The question is which of 9 crystals that contain tin has a formation energy of -2.95 eV/atom, within 0.08 eV/atom. The formation energy is calculated with PBE in Quantum ESPRESSO, one candidate after the other.

For each candidate, the mean nearest-neighbour distance is known from earlier calculations. The table shows these values.

```
candidate   structure  mean nearest-neighbour distance (Å)
CdSnTeS        P4/mmm                                 2.90
BaTiSnPbO6       Imm2                                 2.06
GeSnTeS        P4/mmm                                 2.95
Ni4CuAgSn2     P4/mmm                                 2.61
Si7Sn           P-43m                                 2.41
Hf3SnO8          Amm2                                 2.05
BaSrMnSnO6       P3m1                                 2.11
HgSn3S4          R-3m                                 2.88
MgSnO2           P3m1                                 2.08
```

In earlier results for crystals that contain tin, the mean nearest-neighbour distance and the formation energy mostly rise together. A larger mean nearest-neighbour distance points to a higher formation energy. This guides the search.

We start with Si7Sn. It gives 0.08 eV/atom. Above the target, so we move to a smaller mean nearest-neighbour distance. Hf3SnO8 has 2.05 Å and gives -2.98 eV/atom. This is the one that was looked for. The search stops after two runs.